Here we search for the pressure that gives SiGe2 (Imm2) a mean nearest-neighbour distance of 2.40 Å, within 0.01 Å. Each run is a calculation with PBE in GPAW. For this question, the runs are limited to 0, 2, 4 and 8 GPa. Other settings cannot be computed here.

The calculation at 0 GPa comes first and gives 2.44 Å. The current result is too high. We can use what we know, namely that pressure usually brings the atoms closer together, to pick 4 GPa as the next setting. It gives 2.40 Å. Good, that lies within the tolerance of the target value. The search ends here.